The question here is which of 12 crystals of 5 elements has a band gap of 2.86 eV, within 0.10 eV. The band gap was calculated with PBEsol in GPAW, for one candidate at a time. The crystal structures used here had been relaxed beforehand with PBE.

The table below lists the mean atomic mass of each candidate, which is already known.

```
candidate      structure  mean atomic mass (u)
BaCaYBiO6          F-43m                    57
AlGaIn2Sb3As        Pmm2                    96
CsKNaScF6           Pmmm                    35
Ni4SbAsP2S4           P1                    52
Sn2Pb2TeSeS2          Pm                   115
Cs2CdFeGe6N6       Fm-3m                    60
SrHfTiPbO6          Pmmm                    62
Cs2LiSbI4Br2          Pm                   106
BaSrHfNbO6         F-43m                    59
HfAg4SnPb2Se8         C2                   111
BaCaYNbO6          F-43m                    46
Li2AlInW4O16          C2                    48
```

For crystals of 5 elements, earlier results indicate that the band gap is mostly smaller where the mean atomic mass is higher. The choice of candidates follows this trend.

We started with HfAg4SnPb2Se8, which gives 0.64 eV. The result falls short of the target, which points to a crystal with a lower mean atomic mass. For SrHfTiPbO6, with 62 u, the value is 2.24 eV. A linear estimate from the last two results places the target near a mean atomic mass of 43 u. The closest remaining candidate is BaCaYNbO6, at 46 u, which gives 2.91 eV. This crystal therefore meets the requirement, and no further candidates need to be calculated.